**Matching a target volume per atom within a set of crystals that contain germanium**

The question here is which of 13 crystals that contain germanium has a volume per atom of 11.16 Å³ to within 0.90 Å³. We calculate the volume per atom candidate by candidate with AM05, using SIESTA 5.4.2.

The mean atomic mass of each candidate is already available, as the following table shows.

```
candidate,structure,mean atomic mass (u)
GeO2,P3_221,34.9
GeSnSbCl,Amm2,87.1
SiGe,P1,50.4
Zr2SiGe3N8,Cm,38.6
GeBi2Te3Se,Imm2,136.1
Si10Ge5Sn,P1,47.7
GePb,zinc blende,139.9
ZrSiGe2O8,Pmmm,32.7
SiGe,I-4m2,50.4
GeSnAs2,I-42d,85.3
Si6Ge3SnC4,R3m,39.5
ZrSi2GeO8,Cmm2,29.0
ZnGeN2,R3m,41.5
```

Earlier results for crystals that contain germanium show that those with a higher mean atomic mass mostly have a larger volume per atom, and we use this to guide the choice among them.

1. We begin with GePb, whose volume per atom comes out at 32.56 Å³.
2. To bring the result down, we pick a crystal with a lower mean atomic mass, namely Si6Ge3SnC4 (39.5 u), and obtain 14.59 Å³.
3. The result exceeds the target, which points to a lower mean atomic mass. We therefore take ZrSi2GeO8 (29.0 u) and obtain 9.54 Å³.
4. Following a straight line through the previous two results, the target lies at a mean atomic mass of about 32.4 u. We therefore take ZrSiGe2O8, whose mean atomic mass of 32.7 u is closest among the rest, and obtain 10.18 Å³.
5. Being below the target, this calls for a candidate with a higher mean atomic mass. Zr2SiGe3N8, at 38.6 u, gives 11.19 Å³.

The result falls within the tolerance, so this is the crystal the search was after.